The question is at which strain along [110] under uniaxial stress the density of ZrHfCo4Si4 (P4/mmm) reaches 7.530 g/cm³, within 0.007 g/cm³. Calculations with PET-OMat-S in UPET 0.3.1 answer it. The permitted settings are 0, +1.2, +2.4 and +3.6 %. Runs at other settings are not possible.

A first calculation at 0 % yields 7.623 g/cm³. The result up to now is too high. The relevant fact is that stretching a crystal usually lowers its density. This points toward +1.2 %. At +1.2 % the value is 7.574 g/cm³. Drawing a straight line through the last two results gives about +2.3 %. The closest setting available is +2.4 %. It yields 7.527 g/cm³. This value counts as a match for the target of 7.530 g/cm³. The search ends here.